This section searches 9 crystals of space group R-3m that contain tin for one whose volume per atom equals 28.083 Å³, allowing a deviation of 0.600 Å³. Each candidate is calculated separately in VASP 6.6.1 with PBE.

Each candidate is listed below together with its mean atomic mass, which is already known.

```
candidate    mean atomic mass (u)
SiSn                         73.4
LiNi6Sn4                     75.8
Sn2TeS3                      76.9
SnPb4S5                     110.8
Zn6AlSn                      67.2
Sn2TeS                       99.3
Sn8Sb4Br3Cl                 107.0
GaNi3Sn                      72.9
BaSrHfSnO6                   61.8
```

As earlier results for crystals of space group R-3m that contain tin show, those with a higher mean atomic mass mostly have a larger volume per atom as well, and this relationship informs the order in which candidates are examined.

The first candidate is Sn2TeS3, with a volume per atom of 26.977 Å³.

The result is below the target, which points to a crystal with a higher mean atomic mass. For Sn2TeS, with a mean atomic mass of 99.3 u, the value obtained is 28.553 Å³.

This crystal is therefore the one that was sought, and the search ends after two runs.